Calculations with PET-OMat-S in UPET were made, one candidate at a time, to find which of 13 crystals that contain nitrogen reached an elastic constant C13 of 155 GPa, within 7 GPa. Values of the volume per atom for all candidates came from earlier calculations and are shown below.

\begin{tabular}{lrr}
\hline
candidate & structure & volume per atom (Å³) \\
\hline
In4Sb2PN & R3m & 28.305 \\
Hf3Nb2N5 & R-3m & 11.412 \\
Zr2Nb3C2N3 & R3m & 11.694 \\
Sc4InN5 & I4/m & 11.828 \\
YNbSN2 & P-6m2 & 15.154 \\
W3MoN4 & P3m1 & 11.902 \\
Ta4WCN4 & P3m1 & 10.947 \\
ZrHf2WN4 & P-3m1 & 11.756 \\
Nb4WCN4 & R3m & 11.042 \\
Hf2CrWN2 & P4mm & 12.631 \\
Ti2Ta2VN5 & I4mm & 10.034 \\
GaAlN2 & R3m & 11.195 \\
BaLi4N2 & I4\_1/amd & 15.201 \\
\hline
\end{tabular}

Earlier results for crystals that contain nitrogen showed that those with a larger volume per atom mostly had a lower elastic constant C13, and this guided the choice of candidates.

For the first candidate, ZrHf2WN4, the calculation gave an elastic constant C13 of 196 GPa.

The result was too high. A candidate with a larger volume per atom was therefore chosen, YNbSN2 at 15.154 Å³, and it gave 89 GPa.

A straight line through the last two results placed the target at a volume per atom of about 13.058 Å³. Of the remaining candidates, Hf2CrWN2 came nearest, with 12.631 Å³, and gave 160 GPa.

It was thus the crystal the search had aimed at, and no further candidates were examined.